At which strain along [100] under uniaxial stress does LaYCu2Sb4 (P4mm) attain a density of states near the Fermi level of 0.320 states/eV per atom (tolerance 0.004 states/eV per atom)? This is addressed with r2SCAN+rVV10 calculations performed in VASP 6.6.1. Geometries were taken from a preceding r2SCAN relaxation. Calculations are available only at the following settings: -2.4, -1.2, 0, +1.2 and +2.4 %.

The first run, at 0 %, gives 0.282 states/eV per atom.

This is below the target. A second run at +1.2 % establishes the direction and gives 0.305 states/eV per atom.

A linear fit to the two most recent results places the target near +2.0 %. At +2.4 %, the nearest setting available, the result is 0.323 states/eV per atom.

This meets the target of 0.320 states/eV per atom within tolerance, and the search stops.